Tuning the volume per atom of NbMoN2 (P-3m1) by biaxial strain in the (0001) plane

For NbMoN2 (P-3m1), the biaxial strain in the (0001) plane is adjusted until the volume per atom comes to 10.80 Å³, within 0.02 Å³. The volume per atom is calculated with PET-OMat-S in UPET 0.3.1. Runs are available only at -0.8, 0, +0.8 and +1.6 %.

The first run, at 0 %, gives 10.56 Å³. So far the result is too low. Because stretching a crystal usually gives it more volume, the search moved to +0.8 %. That run gave 10.68 Å³.

The last two runs, joined by a straight line, point to about +1.60 %. The next run is at +1.6 %, the nearest setting. It gives 10.79 Å³. No further runs are needed. The tolerance is met.